Calculations with HSE06@PBE (GPAW) are used to find the biaxial strain in the (100) plane that brings the minimum direct gap of Zn2CdTe3 (C222_1) to 1.70 eV, within 0.01 eV. All structures had been relaxed with r2SCAN prior to these calculations. Calculations are available only at the following settings: 0, +0.75, +1.5 and +2.25 %.

Starting at +2.25 %, the calculation returns 1.57 eV. An extreme setting was tried first. Its result was too low, which leaves only the settings on one side of it. Of these, +1.5 % is run next and gives 1.64 eV. A straight line through the last two runs reaches the target at about +0.86 %. The nearest available setting, +0.75 %, gives 1.70 eV. This meets the target of 1.70 eV within tolerance, and the search stops.